This search aimed to find the biaxial strain in the (001) plane that brings the mean nearest-neighbour distance of Si5GeN8 (Pm) to 1.7264 Å, within 0.0020 Å. All runs used PET-MAD-S 1.6 in UPET. Calculations could be set up at -4.5, -3, -1.5 and 0 % and at no other settings.

Starting at 0 %, we obtained 1.7367 Å. Because stretching a crystal usually moves its atoms apart and the last result was too high, the next setting followed directly: -3 %. Its run gave 1.7170 Å.

A linear estimate from the last two runs gave about -1.6 %. At -1.5 %, the nearest available setting, the result was 1.7278 Å. With that, the target was met and the search was closed.

The table below lists every run in the order it was carried out.

| strain (%) | mean nearest-neighbour distance (Å) |
|---|---|
| 0 | 1.7367 |
| -3 | 1.7170 |
| -1.5 | 1.7278 |